**The minimum direct gap across crystals of space group R3m: finding a match**

The task is to find, among 10 crystals of space group R3m, a crystal whose minimum direct gap is 1.20 eV to within 0.10 eV. Each candidate is calculated in turn with HSE06, using VASP. The crystal structures used here had been relaxed beforehand with r2SCAN. The mean atomic mass of every candidate is known in advance and is given in the following table.

```
candidate    mean atomic mass (u)
Al2Ga5As4P3                 56.80
YSc2Al2N5                   30.28
AlBAs2                      46.91
InTlSe2                    119.29
Al2GaIn2N5                  42.34
Al7Sb3P4                    48.43
NaAsCO                      31.48
AlBP2                       24.93
CuSiAsS                     49.65
AlBN2                       16.45
```

Earlier results for crystals of space group R3m show that those with a higher mean atomic mass mostly have a smaller minimum direct gap, and we use this to guide the choice of candidates.

The first candidate is Al2GaIn2N5, and the calculation gives 1.84 eV.

Too high. A crystal with a higher mean atomic mass should bring us closer, so we try CuSiAsS with 49.65 u, which gives 1.31 eV.

The result lies above the target. Following the rule of thumb, we pick a crystal whose mean atomic mass is higher, namely Al2Ga5As4P3 (56.80 u), and obtain 1.98 eV.

Contrary to the rule of thumb, Al2Ga5As4P3 takes us further from the target. Clearly the mean atomic mass does not decide everything, and the search goes on. Because the value is above the target, we look for a higher mean atomic mass and take InTlSe2 (119.29 u). Its result is 1.17 eV.

That makes this crystal the one sought, and no further candidates need to be checked.